The goal is to find, among 11 crystals of two elements, one with a band gap of 2.2 eV ± 0.1 eV. Each candidate is calculated with HSE03 in VASP. The geometries used here were relaxed with PBE+D3(BJ) in a separate step. Known values of the mean atomic mass for the candidates:

| candidate | structure | mean atomic mass (u) |
|---|---|---|
| WSe3 | P-42_1m | 105.19 |
| PtSe2 | CdI2 type | 117.67 |
| SnCl4 | P2/c | 52.10 |
| SiSe2 | Ibam | 62.01 |
| CdI2 | R-3m | 122.07 |
| YCl3 | C2/m | 48.81 |
| HfTe2 | CdI2 type | 144.56 |
| Sb10Te3 | R-3m | 123.11 |
| WS3 | P6/mmm | 70.00 |
| InSe | C2/m | 96.90 |
| HfSe2 | Pa-3 | 112.14 |

In earlier results for crystals of two elements, the band gap is mostly smaller where the mean atomic mass is higher. The search relies on this within these crystals.

Starting with PtSe2, we obtain a band gap of 0.0 eV. Too low. The next candidate, WS3, has a lower mean atomic mass of 70.00 u and gives 0.0 eV. Since the value is too low, we choose YCl3, whose mean atomic mass is lower at 48.81 u. The result is 5.7 eV. From a linear estimate, the target lies at a mean atomic mass of about 61.82 u. Among the candidates left, SiSe2 is closest with 62.01 u, giving 2.2 eV. This crystal meets the target of 2.2 eV within tolerance, so the search stops.